### Selecting one of the crystals that contain zirconium by its formation energy

The formation energy of 8 crystals that contain zirconium is not yet known. One with −1.267 eV/atom, within 0.100 eV/atom, is wanted. They are calculated one at a time with PBE in VASP 6.6.1. For all candidates the mean atomic mass is known in advance.

```
candidate,structure,mean atomic mass (u)
Zr3HfSi2Ge2,Pm,81.70
ZrHfCN,P1,73.93
ZrSnO4,I4_1/a,45.66
ZrNb2N3,C2/m,53.18
ZrZnSb2,R3m,100.03
ZrMn9In2,P4/mbm,67.94
Sr2ZrRuO6,I4/m,46.35
ZrGe2SnO8,P-1,40.27
```

Among crystals that contain zirconium, those with a higher mean atomic mass mostly have a higher formation energy. Earlier results show this. The search uses it. First comes ZrSnO4, with a formation energy of −2.471 eV/atom. The value is too low. So the next pick is ZrHfCN, whose mean atomic mass is higher, at 73.93 u. It gives −1.248 eV/atom. Its value meets the target of −1.267 eV/atom. This is the crystal that was looked for.